Calculations with PET-OMat-S in UPET 0.3.1, made for one candidate at a time, are to find which of 14 crystals of space group I4_1/a has a density of 4.03 g/cm³, within 0.20 g/cm³.

For all candidates, the mean atomic mass is known beforehand. It is listed below.

| candidate | mean atomic mass (u) |
|---|---|
| GeSnO4 | 43 |
| TiNbS4 | 45 |
| HfGeO4 | 53 |
| KRuO4 | 34 |
| WSbO4 | 62 |
| CaSeO4 | 31 |
| MnZnF4 | 33 |
| SrWO4 | 56 |
| SnSiO4 | 35 |
| CaZnF4 | 30 |
| In4Ni | 104 |
| ZnCdF4 | 42 |
| WPbO4 | 76 |
| AgO | 62 |

Previous results for crystals of space group I4_1/a show mean atomic mass and density rising mostly together, those with a higher mean atomic mass having a higher density. This guides the selection.

The calculation for the first candidate, HfGeO4, yields 8.27 g/cm³. This is too high, so a crystal with a lower mean atomic mass comes next: CaZnF4, with a mean atomic mass of 30 u. It gives 3.75 g/cm³. By a linear estimate, a mean atomic mass of about 31 u should meet the target. Among the remaining crystals, CaSeO4 lies nearest with 31 u. Its result is 3.91 g/cm³. The result agrees with 4.03 g/cm³ within the tolerance, which identifies this crystal as the one sought.